The task is to find, among 11 crystals that contain rubidium, one with a longitudinal speed of sound of 3.486 km/s, within 0.070 km/s. Candidates are calculated one by one with PBE in GPAW. The following table gives the mean atomic mass, known in advance, for all candidates:

```
candidate                   mean atomic mass (u)
RbSnBr3 (cubic perovskite)                    89
RbHgF3 (cubic perovskite)                     69
Rb2TeBr6 (Fm-3m)                              86
Rb2CdHgF6 (Fm-3m)                             60
RbNiF3 (cubic perovskite)                     40
RbKAu2 (Heusler)                             130
CsRb (CsCl type)                             109
Rb2K2Se3S3 (Cm)                               58
RbGeBr3 (cubic perovskite)                    80
RbPbBr3 (cubic perovskite)                   106
RbKSn2O3 (R-3m)                               59
```

The choice is guided by earlier results. For crystals that contain rubidium, a higher mean atomic mass mostly means a lower longitudinal speed of sound. We start with RbNiF3, which gives 5.160 km/s. Above target. We move to a higher mean atomic mass and calculate Rb2TeBr6, at 86 u. This gives 2.000 km/s. Drawing a straight line through the last two points gives a mean atomic mass near 64 u. Rb2CdHgF6, at 60 u, is the nearest remaining choice. It yields 3.755 km/s. Since the result is too high, the next choice is RbHgF3, with a higher mean atomic mass of 69 u. The calculation gives 3.500 km/s. This crystal meets the target. No further candidates are needed.